**Finding a crystal among crystals of space group R3m that has the wanted maximum zone-centre phonon frequency without LO shift**

Which of these 11 crystals of space group R3m has a maximum zone-centre phonon frequency without LO shift of 245 cm⁻¹, within 20 cm⁻¹? The maximum zone-centre phonon frequency without LO shift is calculated with PET-MAD-S 1.6 in UPET 0.3.1, one candidate at a time.

The mean atomic mass is already known for every candidate and is listed below.

```
candidate    mean atomic mass (u)
Zn2Pb2As3P                  100.1
SiSnPb3                     153.7
Ga2Sb3AsP4                   70.4
Hg5Se4S                     135.1
YZrHCl                       54.1
MgSnN2                       42.8
CdSnS2                       73.8
Zn5Te4Se                     91.6
Si9Ge5                       44.0
NaAgBrF                      57.4
Be2Cd2Te3Se                  88.1
```

Among crystals of space group R3m, a higher mean atomic mass has mostly gone with a lower maximum zone-centre phonon frequency without LO shift in earlier results, and the search uses that as a guide.

We start with Si9Ge5, which gives 492 cm⁻¹.

That is too high, so next comes a crystal with a higher mean atomic mass: CdSnS2, at 73.8 u. It gives 277 cm⁻¹.

Since that is too high, we pick Be2Cd2Te3Se, whose mean atomic mass is higher at 88.1 u. Its result is 516 cm⁻¹.

Against the rule of thumb, Be2Cd2Te3Se moved the result away from the target. The mean atomic mass clearly isn't the whole story, so the search goes on. Since that is too high, we pick Hg5Se4S, whose mean atomic mass is higher at 135.1 u. Its result is 239 cm⁻¹.

This crystal is the one we were after, and the search ends.